Aim: find the biaxial strain in the (0001) plane at which the volume per atom of Ru3Mo (P6_3/mmc) reaches 13.7 Å³, within 0.1 Å³. Calculations with r2SCAN in the unnamed code answer this. Calculations can be done at -1.5, 0, +1.5 and +3 % and at no other setting.

First run at 0 %. Result: 14.0 Å³.

The value so far is too high. Since stretching a crystal usually gives it more volume, the next setting is -1.5 %. It gives 13.7 Å³.

The target 13.7 Å³ is met within the tolerance. The search ends here.